Matching a desired formation energy across crystals that contain titanium

The question here is which of 8 crystals that contain titanium has a formation energy of -0.720 eV/atom, within 0.050 eV/atom, with the formation energy calculated for one candidate at a time at the r2SCAN level in VASP.

As a starting point, the mean nearest-neighbour distance of every candidate is available from earlier calculations, and these values are given in the following table.

```
candidate   structure  mean nearest-neighbour distance (Å)
TiZn2Pd       Heusler                                 2.65
ZrTi2TaSi8       Pmm2                                 2.52
TiNbN2           Imma                                 2.14
TiMo             Cmmm                                 2.66
TiAl6W           Cmmm                                 2.68
TiTaV2Si4        Pmm2                                 2.55
Ti2VWSi4         Pmm2                                 2.57
Hf3TiO8          Cmmm                                 2.13
```

For crystals that contain titanium, earlier results show that the mean nearest-neighbour distance and the formation energy mostly rise together, with a larger mean nearest-neighbour distance usually coinciding with a higher formation energy, and the search made use of this. The first candidate is Ti2VWSi4, whose formation energy comes out as -0.311 eV/atom. The value lies above the target, which points to a candidate whose mean nearest-neighbour distance is smaller. For ZrTi2TaSi8, with 2.52 Å, the result is -0.490 eV/atom. Too high a result leads next to TiNbN2, whose mean nearest-neighbour distance of 2.14 Å is smaller, and the calculation gives -1.573 eV/atom. Taken together, the results obtained so far and the rule that guided the search place the desired crystal at a mean nearest-neighbour distance between 2.14 Å and 2.52 Å, yet none of the untried candidates falls within that window. The closest value came from ZrTi2TaSi8, at -0.490 eV/atom.